# Searching point defects in crystals that contain aluminium for a chosen substitution energy

Task: pick out, from 9 point defects in crystals that contain aluminium, one with a substitution energy of 1.709 eV (within 0.060 eV). The substitution energy comes from PBE+D3(BJ) runs in the unnamed code, one crystal per run.

Below is the distance to the site's neighbours for each candidate. These values come from earlier calculations.

```
candidate	crystal structure	defect	mean distance to neighbours (Å)
Al2SeS	P-6m2	P-doped, cell of 72 atoms	2.30
Al8Se7S	Cm	Si-doped, cell of 32 atoms	2.42
Al4Se3S	P3m1	Zn-doped, cell of 32 atoms	2.46
NaAlTe2	Amm2	I-doped, cell of 36 atoms	3.04
AlGaIn2Se3S	P3m1	Fe-doped, cell of 32 atoms	2.39
Al3Tl3TeSe5	Cm	Ti-doped, cell of 36 atoms	2.60
Al4TeSeS2	P3m1	Zn-doped, cell of 32 atoms	2.62
Al3Ga5Se8	P3m1	Cd-doped, cell of 64 atoms	2.61
Al8Se5S3	Pm	Cd-doped, cell of 32 atoms	2.61
```

Earlier results for point defects in crystals that contain aluminium show a pattern. Those with a larger distance to the site's neighbours mostly have a lower substitution energy. This guides our choice.

Zn-doped Al4TeSeS2 comes first. Its substitution energy is 0.302 eV.

This is below the target. Next comes P-doped Al2SeS, whose distance to the site's neighbours is smaller: 2.30 Å. It gives 1.797 eV.

A straight line through the last two results puts the target at a distance to the site's neighbours of about 2.32 Å. Of the candidates left, Fe-doped AlGaIn2Se3S comes nearest, at 2.39 Å, and it gave 1.747 eV.

That is the crystal we wanted. It took three runs.